At which pressure does the change in volume per atom of ZnGeN2 (R3m) come to −4.145 %, within 0.200 %? This is answered with calculations using PBEsol in VASP 6.6.1. At settings other than 2.5, 5, 7.5 and 10 GPa, no runs could be done.

The search begins at 5 GPa, and the result there is −2.820 %. Because the value is too high and one run gives no direction, a second calculation is done at 10 GPa. The result is −5.244 %. A linear estimate from the last two runs puts the target at about 7.7 GPa, so the next run is at 7.5 GPa, the nearest setting available. It gives −4.075 %. This meets the target within the tolerance, which ended the search.